For Mg4SiSnO8 (P3m1), the strain along [0001] under uniaxial stress is varied until the band gap is 2.91 eV within 0.01 eV. All runs use PBEsol in VASP. Calculations can be run at 0, +0.5, +1 and +1.5 % only.

First run at +1 %: 2.87 eV. Too low, with no direction known from one run. A second run at +1.5 % yields 2.84 eV. A linear estimate through the last two results gives about +0.33 %. Nearest available is +0.5 %: 2.90 eV. This is within the tolerance. The search is complete after three runs.